# Controlling the strain normal to the plane of AgF (rock salt) by biaxial strain in the (110) plane

At what biaxial strain in the (110) plane does the strain normal to the plane of AgF (rock salt) reach -1.018 % within 0.200 %? Runs with PBEsol in VASP 6.6.1 settle this. Calculations are available only at -1, -0.5, +0.5 and +1 %, so the answer must be chosen from these settings.

The first run, at +1 %, gives -2.210 %. Because a crystal that is stretched in a plane usually gets thinner across it, a value that is too low calls for a move to -0.5 %. That setting gives 1.088 %.

A linear estimate places the target at about +0.46 %. At +0.5 %, the nearest available setting, the result is -1.105 %. This agrees with the target of -1.018 % within the tolerance, so the search ends after three runs.